Tuning the density of Mg2Zn3O5 (R3m) by biaxial strain in the (0001) plane

To establish the biaxial strain in the (0001) plane that gives Mg2Zn3O5 (R3m) a density of 4.473 g/cm³, within 0.007 g/cm³, a series of PBEsol calculations is run in Quantum ESPRESSO. Calculations are available only at 0, +0.8, +1.6 and +2.4 %.

Initially, a run is made at 0 %. It returns 4.557 g/cm³. Because stretching a crystal usually lowers its density, a value that is too high points to +0.8 % as the next setting. This run gives 4.513 g/cm³. A straight line through the last two runs reaches the target at about +1.53 %. The nearest available setting lies at +1.6 %, where the result is 4.472 g/cm³. The value is thus close enough to the target of 4.473 g/cm³, and the search concludes.